Calculations with r2SCAN in the unnamed code are carried out at several settings of biaxial strain in the (10-10) plane in order to determine where the Fermi velocity of TaMoC2 (R-3m) reaches 6.38 ×10⁵ m/s, within 0.01 ×10⁵ m/s. The geometries were taken from an earlier relaxation carried out with PBEsol. Calculations are available only at the following settings: 0, +1.2, +2.4 and +3.6 %.

An initial calculation at +1.2 % yields 6.33 ×10⁵ m/s.
This is too low. Since a single run does not show in which direction to move, a second run is made at +2.4 %, giving 6.27 ×10⁵ m/s.
A linear estimate based on the last two results places the target near +0.2 %. The run is made at the closest available setting, 0 %, and yields 6.38 ×10⁵ m/s.
This is sufficiently close to 6.38 ×10⁵ m/s, and the search concludes at this point.